For SrAs2O6 (P-31m), the pressure is varied until the minimum optical phonon frequency comes to 123 cm⁻¹ within 1 cm⁻¹. Method: PET-OMat-S, program: UPET 0.3.1. No settings other than 0, 2, 4 and 8 GPa can be run.

Run 1, at 0 GPa: 115 cm⁻¹. With the first value too low and the first setting already at the edge of the range, all remaining candidates lie on one side. The run at 4 GPa followed, giving 129 cm⁻¹. The linear estimate is about 2.3 GPa. Nearest setting: 2 GPa. Result: 123 cm⁻¹. The value is within the tolerance, and the search was stopped here, after three runs.